**Which biaxial strain in the (001) plane brings the density of HfGeO4 (Cmmm) to a set value?**

Which biaxial strain in the (001) plane gives HfGeO4 (Cmmm) a density of 7.48 g/cm³, to within 0.02 g/cm³? Runs with MACE-MPA-0 in MACE settle the question. For this task, you pick your runs from 0, +1, +2 and +3 % and from nothing else.

At 0 %, the first calculation yields 7.79 g/cm³. The current value is too high. From physics we know that stretching a crystal usually lowers its density, so +2 % is the sensible next choice. It yields 7.58 g/cm³. Drawing a straight line through the last two results puts the target near +3.0 %. The run at +3 %, the nearest setting, gives 7.47 g/cm³. With this result the search is complete.